## Searching over strain along [0001] under uniaxial stress for a target band gap in AlBN2 (P3m1)

Here we search for one setting. What strain along [0001] under uniaxial stress brings the band gap of AlBN2 (P3m1) to 4.173 eV? We accept any result within 0.020 eV. The runs use Quantum ESPRESSO with PBEsol. Runs are possible at -1.2, 0, +1.2 and +2.4 %, and at no other setting.

Our starting point is +1.2 %. There the value is 3.882 eV.

The result lies below the target. One run gives no direction, so we test +2.4 %. That gives 3.751 eV.

A linear estimate gives about −1.5 %. We pick −1.2 %, the closest available setting. The run gives 4.175 eV.

The result lies within the tolerance. The search is over after three runs.